A search over crystals that contain titanium for a given maximum zone-centre phonon frequency without LO shift

The task is to pick out, from 14 crystals that contain titanium, a crystal whose maximum zone-centre phonon frequency without LO shift is 958.2 cm⁻¹ within 30.0 cm⁻¹. Each candidate is calculated in turn with SevenNet-l3i5, using SevenNet 0.13.0.

Earlier calculations give the mean nearest-neighbour distance for every candidate, as follows:

| candidate | structure | mean nearest-neighbour distance (Å) |
|---|---|---|
| Ti2GeO6 | C2 | 1.78 |
| BaMgHfTiO6 | Pmmm | 2.16 |
| TiAl3 | I4/mmm | 2.71 |
| TiBiO3 | R-3c | 2.10 |
| Sr2TiGeO6 | P-3m1 | 2.09 |
| Ti2SnPbS6 | P4/mmm | 2.57 |
| Ti2MnCo | P4/mmm | 2.57 |
| Ti2SiN | R3m | 2.23 |
| Ti2NbMo3N6 | P3m1 | 2.12 |
| TiC2O6 | C2 | 1.43 |
| HfTi2Pb3O9 | P4mm | 2.04 |
| TiMoSi2 | Pmn2_1 | 2.51 |
| TiNiGe | half-Heusler | 2.44 |
| Ti2Ta3NbN6 | P-6m2 | 2.18 |

Earlier results for crystals that contain titanium show that those with a larger mean nearest-neighbour distance mostly have a lower maximum zone-centre phonon frequency without LO shift, so I used that to guide the choice.

1. The first calculation, for Ti2Ta3NbN6, gave 615.4 cm⁻¹.
2. Since the result is below the target, I moved to a smaller mean nearest-neighbour distance and took Ti2GeO6 (1.78 Å), which gave 958.6 cm⁻¹.

That matches the target of 958.2 cm⁻¹ within the tolerance, so this is the crystal I was looking for. It took two runs to find it.